Our goal is a Fermi velocity of 4.224 ×10⁵ m/s, within 0.300 ×10⁵ m/s, among 13 crystals that contain copper. We run PBE in GPAW on one candidate at a time.

From earlier calculations we already know the mean nearest-neighbour distance of every candidate. The values are collected here:

```
candidate  structure  mean nearest-neighbour distance (Å)
GaCuTeSe      P4/mmm                                 2.74
InCo2Cu         P3m1                                 2.55
CuSbSe2          R3m                                 2.54
AlCu         WC type                                 2.60
Cu2NF          P-4m2                                 1.96
NiCuSn2        P-3m1                                 2.60
NiCu2Ru         Pmm2                                 2.54
Al2CuPt           Cm                                 2.57
InCuAgPd       F-43m                                 2.78
FeCoCuAu        Pmm2                                 2.53
CuAgSn2        P-3m1                                 2.72
CoCu2Ru      Heusler                                 2.53
Al2CuRu       P4/mmm                                 2.59
```

For crystals that contain copper, earlier results suggest that the mean nearest-neighbour distance and the Fermi velocity rise together: a larger mean nearest-neighbour distance mostly means a higher Fermi velocity. The choice of candidate follows this rule. The first candidate is NiCuSn2, and its Fermi velocity comes out as 8.358 ×10⁵ m/s. We are above the target. The next crystal, FeCoCuAu, has a smaller mean nearest-neighbour distance (2.53 Å) and gives 4.180 ×10⁵ m/s. That matches the target within the tolerance, and the search ends with this crystal.